Finding the strain along [11-20] under uniaxial stress that gives HfCo6Ge6 (P6/mmm) the density we want

Our goal here is a density of 9.79 g/cm³ for HfCo6Ge6 (P6/mmm), within 0.01 g/cm³. We vary the strain along [11-20] under uniaxial stress and calculate each setting with PBEsol in VASP 6.6.1. The settings we can actually compute are -2, -1, 0, +1 and +2 %, and that is the full list.

Our first try is at 0 %, and it comes out at 9.74 g/cm³. Right now we are too low. Here the physics helps: stretching a crystal usually lowers its density. That points us to −2 %, which gives 9.85 g/cm³. Fitting a straight line to the last two results, we land at roughly −0.9 %. The closest setting is −1 %, and there we get 9.79 g/cm³. That is within the tolerance, so we stop here after three runs.